The aim is an entropy at 298 K of 20.3 J/(K·mol of atoms) for LiAlGe (half-Heusler), within 0.2 J/(K·mol of atoms), and the share of Ge replaced by Si needed for it is determined by calculation (PBEsol, Quantum ESPRESSO). The choice of setting is confined to 0, 25, 50, 75 and 100 %, as runs cannot be performed anywhere else.

A first run was made at 25 %, giving 23.4 J/(K·mol of atoms). A second run at 0 % was needed, because the value was too high and one run alone gives no direction. It yielded 24.5 J/(K·mol of atoms). The linear estimate based on the last two runs is about 95 %. Since 100 % is the nearest available setting, it was chosen, giving 20.3 J/(K·mol of atoms). As the target is reached within the tolerance, the search is stopped. Three runs were made in all.